Matching a wanted volume per atom among crystals of space group P4/mmm that contain oxygen

Among 12 crystals of space group P4/mmm that contain oxygen, we search for one with a volume per atom of 12.57 Å³, within 0.20 Å³, calculating each candidate in turn with LDA in SIESTA.

The following table gives the known mean atomic mass of each candidate.

```
candidate	mean atomic mass (u)
ZrPbSeO2	82
HfSnPb2O6	81
TiSnPb2O6	68
TiAl2Bi3O9	58
Ba2TaBiO6	76
Sr2TiPbO6	53
NbFePb2O6	66
Ba2Ca2Zn3HgO8	55
InAgO	80
Sr2TiRuO6	42
BaHfAl2O6	47
BaNaNb2O6	44
```

Earlier results for crystals of space group P4/mmm that contain oxygen show that those with a higher mean atomic mass mostly have a larger volume per atom as well. This trend guides the choice of candidates.

For InAgO, the first candidate, the calculation returns 16.38 Å³. That is too high, so we pick a crystal with a lower mean atomic mass: Ba2Ca2Zn3HgO8, with 55 u. It gives 14.24 Å³. To bring the value down, we try BaNaNb2O6, with a mean atomic mass of 44 u, which is lower. It returns 12.70 Å³. This is the crystal the search is after, found after three runs.